# Searching crystals of space group P-4m2 for a given minimum direct gap

Which of 12 crystals of space group P-4m2 has a minimum direct gap of 1.4 eV, within 0.1 eV? This is answered by calculating the minimum direct gap of one candidate at a time, with PBEsol in VASP. The following table shows the mean atomic mass of all candidates, known in advance.

\begin{tabular}{lr}
\hline
candidate & mean atomic mass (u) \\
\hline
In4AsP3 & 78.4 \\
Si2GeSnO8 & 31.3 \\
ZrHfO4 & 55.6 \\
Al5GaP6 & 32.5 \\
Cd3HgTe4 & 131.0 \\
ZrHfSe4 & 97.6 \\
La2I2NCl & 96.8 \\
Zn3CdSe4 & 78.1 \\
Bi2TeCl2O & 105.4 \\
K2Ge2Br3Cl3 & 57.0 \\
ZnCd2HgTe4 & 125.1 \\
ZrHf2GeO8 & 54.1 \\
\hline
\end{tabular}

Among crystals of space group P-4m2, earlier results suggest that the minimum direct gap mostly falls as the mean atomic mass rises. The search uses this to choose the next candidate.

First, ZrHfSe4 is calculated. Its minimum direct gap is 0.2 eV.

Too low, so the next choice is K2Ge2Br3Cl3, whose mean atomic mass is lower (57.0 u). The result is 0.3 eV.

That is below the target. The next candidate therefore has a lower mean atomic mass: Si2GeSnO8, at 31.3 u, which gives 3.4 eV.

By a linear estimate from the last two results, the target corresponds to a mean atomic mass near 47.9 u. The closest remaining candidate is ZrHf2GeO8 (54.1 u), which yields 1.2 eV.

To bring the result up, the search picks a crystal with a lower mean atomic mass: Al5GaP6 (32.5 u). It gives 1.4 eV.

This is the crystal that was looked for, found after five runs.